This search looked for a crystal among 12 crystals that contain carbon whose mean nearest-neighbour distance was 1.7402 Å to within 0.0400 Å. Each candidate was calculated separately with vdW-DF2 in VASP. Each candidate is listed below with its mean atomic mass, which was known before the search.

| candidate | mean atomic mass (u) |
|---|---|
| HfSiC2 (P-4m2) | 57.65 |
| Se2C (Pa-3) | 56.65 |
| Mg3ZnC4N8 (R-3m) | 18.65 |
| MgZnC2N4 (P2/m) | 21.22 |
| CSO (R3m) | 20.02 |
| MgCN2 (R-3m) | 16.08 |
| Si7GeC8 (F-43m) | 22.83 |
| TiSiC2 (P-4m2) | 24.99 |
| ZrHf3Al2C2 (P3m1) | 88.09 |
| ZrTa3Al2C2 (P3m1) | 89.01 |
| Si7SnC8 (F-43m) | 25.71 |
| SeCO (R3m) | 35.66 |

For crystals that contain carbon, earlier results indicated that mean nearest-neighbour distance mostly rose with mean atomic mass, with a higher mean atomic mass giving a larger mean nearest-neighbour distance. Candidates were chosen accordingly. HfSiC2 was calculated first and gave 2.0382 Å. The result was above the target, so the next candidate had a lower mean atomic mass. This was SeCO (35.66 u), which gave 1.3632 Å. A straight line through the last two results gave about 47.94 u for the mean atomic mass at the target. The candidate left closest to this was Se2C, at 56.65 u, and it gave 1.7255 Å. Its result lay close enough to the target of 1.7402 Å, so this was the crystal that was looked for.